At what share of Y replaced by Sc does the volume per atom of YB2 (P6/mmm) reach 10.75 Å³, within 0.09 Å³? Calculations with MACE-MPA-0 in MACE answer this. Calculations can be done for 0, 25, 50, 75 and 100 % and for no other setting.

At 0 %, the result is 11.95 Å³. The result is too high, and the first run sat at the edge of the range. So only one direction is left. Running 25 % gives 11.45 Å³. A linear estimate from the last two points gives about 60 %. We run the closest available setting, 50 %, and get 10.93 Å³. The step helped but fell short. Continuing to 100 % gives 10.03 Å³. The results at 50 % and 100 % bracket the target. Next is 75 %, which lies between them. It gives 10.47 Å³. No setting meets the target of 10.75 Å³. The neighbouring settings 50 % and 75 % bracket it, but neither result is within the tolerance. The closer one is 50 %, with 10.93 Å³. A straight line between the two results reaches 10.75 Å³ at about 60 %.